Problem: determine the strain along [100] under uniaxial stress that gives NbCrN2 (P4/mmm) a maximum atomic spin moment of 2.423 μB ± 0.005 μB. Method: PBEsol, as run in SIESTA. Calculations are available only at the following settings: -3, -1.5, 0, +1.5 and +3 %.

Starting at 0 %, the calculation gives 2.380 μB.
This is too low. One run does not show which direction to take, so a second run is made at -1.5 %, giving 2.351 μB.
The step was in the wrong direction. We go to the other side, to +3 %, and obtain 2.435 μB.
Between 0 % and +3 % the value passes the target. The next run, at +1.5 %, yields 2.408 μB.
Results for the neighbouring settings +1.5 % and +3 % enclose the target of 2.423 μB, but no available setting lies within the tolerance. The best result is that of +3 %: 2.435 μB. A linear estimate places the target at about +2.3 %.